At which pressure does the volume per atom of CaO (rock salt) reach 13.6 Å³, to within 0.1 Å³? Calculations with PW91 in GPAW 26.7.0 answer this. The available settings are 0, 4, 8 and 12 GPa, and no others.

The search begins at 0 GPa, which gives 14.1 Å³. So far the result is too high. It is known that pressure lowers the volume per atom. The search therefore moves to 8 GPa, which gives 13.2 Å³.

A straight line through the last two runs reaches the target at about 4.4 GPa. The nearest available setting, 4 GPa, gives 13.6 Å³. This lies close enough to the target of 13.6 Å³, and the search stops after three runs.